The goal is a band gap of 0.840 eV for Mo2Se3S (Pmn2_1), within 0.005 eV. We vary the biaxial strain in the (001) plane and calculate with rev-vdW-DF2 in VASP 6.6.1. Calculations are available only at -2.4, -1.6, -0.8 and 0 %.

The search begins at 0 %, with a result of 0.802 eV.
The search began at an end of the available settings. That result falls short of the target. The next candidate is -0.8 %, on the only side left. It yields 0.838 eV.
The tolerance is met, and the search ends here.